## Worked exercise: searching crystals that contain gallium for a given mean nearest-neighbour distance

Problem: among 8 crystals that contain gallium, find one with a mean nearest-neighbour distance within 0.02 Å of 2.27 Å. Method: MACE-MPA-0, in MACE, calculating one candidate after another.

The mean atomic mass is already known for every candidate, as listed below.

| candidate | mean atomic mass (u) |
|---|---|
| NaSrGa6 (P4/mmm) | 66.12 |
| Ga5SbAs4 (R3m) | 77.01 |
| Al2GaInSb4 (Cm) | 90.69 |
| Ta3Nb3Ga4 (Amm2) | 110.05 |
| Al2Ga2Cu7 (P-6m2) | 58.02 |
| Sc2GaIn2N5 (R3m) | 45.93 |
| HfGa2 (P6/mmm) | 105.98 |
| LuScAlGaO6 (Cm) | 41.26 |

We can be guided by a trend seen before in crystals that contain gallium: those with a higher mean atomic mass mostly have a larger mean nearest-neighbour distance.

The first candidate is Al2GaInSb4, and its mean nearest-neighbour distance comes out as 2.70 Å. We are above the target, so we move to Al2Ga2Cu7, with a lower mean atomic mass of 58.02 u. Its result is 2.44 Å. Too high. We therefore choose Sc2GaIn2N5, whose mean atomic mass is lower (45.93 u), and find 2.26 Å. This is the crystal we were looking for, so the search ends after three runs.